Question: at which strain along [0001] under uniaxial stress does the band gap of BeO (wurtzite) reach 7.547 eV, within 0.006 eV? Calculations with PBEsol in Quantum ESPRESSO are used to answer it. Runs are available only at -1.6, -0.8, 0, +0.8 and +1.6 %.

At -1.6 %, the starting point, the result is 7.558 eV.

Too high at the extreme setting means every candidate left lies on one side of it. The next run uses 0 % and returns 7.523 eV.

On a linear estimate the target lies at about -1.10 %. Running at the nearest available setting, -0.8 %, yields 7.544 eV.

That is within tolerance of the target, so the search stops here.